**The minimum direct gap of KY2CuS4 (Cmcm) as a function of biaxial strain in the (001) plane**

I now ask what biaxial strain in the (001) plane brings the minimum direct gap of KY2CuS4 (Cmcm) to 2.089 eV, allowing a tolerance of 0.007 eV. To find out, I carried out a series of HSE06 calculations in the unnamed plane-wave code. The crystal structures used here had previously been relaxed with PBEsol. Calculations are available only at the following settings: -1, -0.5, 0, +0.5 and +1 %.

The first run, at 0 %, gives 2.031 eV. Being below the target, this result calls for a second run to establish the direction. At +1 % I obtain 2.105 eV.

Because 0 % and +1 % give results on opposite sides of the target, I next ran at +0.5 %, which lies between them, and found 2.068 eV. Since the results for +0.5 % and +1 % enclose the target of 2.089 eV and no setting lies between these two, the search cannot go further, although neither result is within the tolerance. A linear estimate puts the target at about +0.78 %. The best available setting is +1 %, with 2.105 eV.